Calculations at the PW91 level with FLEUR MaX-R8.1 were used to find the biaxial strain in the (0001) plane for which the Fermi velocity of Rh2Ir (CdI2 type) equals 5.223 ×10⁵ m/s to within 0.010 ×10⁵ m/s. All calculations were performed on geometries previously relaxed with PBE. No runs are possible at settings other than -2.4, -1.6, -0.8 and 0 %.

At −0.8 %, a value of 5.252 ×10⁵ m/s was obtained.
The value was too high. To establish the direction of the change, a further run was carried out at 0 %, which gave 5.183 ×10⁵ m/s.
The target of 5.223 ×10⁵ m/s falls between the results obtained with −0.8 % and 0 %, which are neighbouring settings, yet neither result lies within the tolerance. The nearer value, 5.252 ×10⁵ m/s, corresponds to −0.8 %. An estimate of approximately −0.46 % is obtained by linear interpolation.